Here the question is which of 14 crystals of space group Pnma reaches a mean nearest-neighbour distance of 1.674 Å, within 0.050 Å. We answer it by calculating one candidate after another with PBE in VASP 6.6.1. Each candidate's mean atomic mass is known in advance, as the following table shows.

| candidate | mean atomic mass (u) |
|---|---|
| LiNbO3 | 29.57 |
| BiF3 | 66.49 |
| MgCO3 | 16.86 |
| MgAuP | 84.08 |
| Sr2ZnS3 | 56.13 |
| GeO2 | 34.88 |
| CoRhAs | 78.92 |
| CsPbCl3 | 89.29 |
| LiFePO4 | 22.54 |
| SrHfO3 | 62.82 |
| LaTeBr | 115.47 |
| P2Te3 | 88.95 |
| YCoO3 | 39.17 |
| YPt | 141.99 |

For crystals of space group Pnma, earlier results link a higher mean atomic mass to a larger mean nearest-neighbour distance in most cases, and the search relies on this link.

A calculation for YCoO3, the first candidate, yields 2.004 Å. To bring the result down, the next candidate is MgCO3, whose mean atomic mass of 16.86 u is lower. It gives 1.457 Å. The last two results, joined by a straight line, reach the target at a mean atomic mass of about 25.71 u. Next comes LiFePO4, the closest left at 22.54 u, which gives 1.705 Å. This crystal is the one the search looks for, so the search ends.